Using UPET and PET-MAD-S 1.6+D3(BJ), the mean nearest-neighbour distance is calculated for candidates from a set of 11 crystals of four elements, one at a time, until a value within 0.04 Å of 1.54 Å is found. The mean atomic mass of each candidate is already known and is listed below.

```
candidate    structure  mean atomic mass (u)
Al6SbAs4P         C222                    51
In2Ag2Te3Se         C2                   113
B8AsPN6           Pmm2                    17
YGaIn2N4            Cm                    56
Rb2CaH2Cl2      P4/mmm                    41
Ca2ZrSnO6       P4/mmm                    39
AlCuTeS            P-4                    63
YGaInN3             Cc                    53
Sr2InSbN4         C2/m                    58
AlGa2In3N6        P3m1                    50
AlGa2B3N6         Amm2                    24
```

For crystals of four elements, earlier results indicate that mean atomic mass and mean nearest-neighbour distance mostly rise together: a higher mean atomic mass goes with a larger mean nearest-neighbour distance. This relation is used to select candidates. For AlGa2In3N6, the first crystal calculated, the mean nearest-neighbour distance comes out as 2.00 Å. Above target. Selecting a lower mean atomic mass: AlGa2B3N6, mean atomic mass 24 u, result 1.56 Å. This is the crystal that was looked for. No further candidates are examined.